Looking through crystals of space group Pmmm that contain nitrogen for the formation energy we are after

The search runs over 12 crystals of space group Pmmm that contain nitrogen. The target formation energy is −1.683 eV/atom, within 0.060 eV/atom. One candidate at a time gets a PBEsol calculation in Quantum ESPRESSO.

First, the known values. Earlier calculations give each candidate's mean nearest-neighbour distance, as listed here.

```
candidate    mean nearest-neighbour distance (Å)
Sc3GaN4                                   2.1880
YIn3N4                                    2.3346
Mn3Al2Co3N2                               1.9916
Ti4CN3                                    2.1060
Mn3In2Co3N2                               2.0558
Mn3Co3Ni2N2                               1.9891
Mn3Ga2Co3N2                               1.9945
Ti2BrNF2                                  2.0926
Hf3VN4                                    2.1887
Nb4CN3                                    2.1857
YAl3N4                                    2.0735
Hf3NbN4                                   2.2163
```

Earlier results give us a hint for crystals of space group Pmmm that contain nitrogen. Those with a larger mean nearest-neighbour distance mostly have a lower formation energy. We let this guide the choice.

First up is Sc3GaN4, which gives −1.579 eV/atom.

That is too high. So we want a crystal whose mean nearest-neighbour distance is larger. We take Hf3NbN4, with a mean nearest-neighbour distance of 2.2163 Å. It gives −1.776 eV/atom.

Use the last two results for a linear estimate. It gives a mean nearest-neighbour distance near 2.2029 Å. The best match left is Hf3VN4, at 2.1887 Å, which gives −1.730 eV/atom.

This is close enough to −1.683 eV/atom. So this crystal is the one we wanted.